At which biaxial strain in the (001) plane does the volume per atom of LaH2 (fluorite) reach 15.12 Å³, within 0.02 Å³? We answer this with PET-MAD-S 1.6 calculations in UPET. Runs are possible only at -1, -0.5, 0, +0.5 and +1 %, so the answer is limited to these settings.

Starting from 0 %, the calculation returns 15.22 Å³. The value so far is too high. Since stretching a crystal usually gives it more volume, the next run moves to -1 %. It gives 15.04 Å³.

A straight line through the last two runs reaches the target at about -0.56 %. The nearest available setting is -0.5 %, which gives 15.12 Å³. At -0.5 % the result, 15.12 Å³, is close enough to 15.12 Å³. That ends the search after three runs.